### Strain normal to the plane of Pb5Te3Se2 (C2/m) as a function of biaxial strain in the (001) plane

The task is to find the biaxial strain in the (001) plane at which the strain normal to the plane of Pb5Te3Se2 (C2/m) reaches 0.316 %, within 0.060 %. LDA calculations in CP2K provide the answer. The available runs cover -1, -0.5, +0.5 and +1 % and no settings in between.

The first run, at +0.5 %, gives −0.289 %.
The current result is too low, and a crystal that is stretched in a plane usually gets thinner across it. The search therefore tries −0.5 % next and obtains 0.292 %.
That result meets the tolerance, and the search ends after two runs.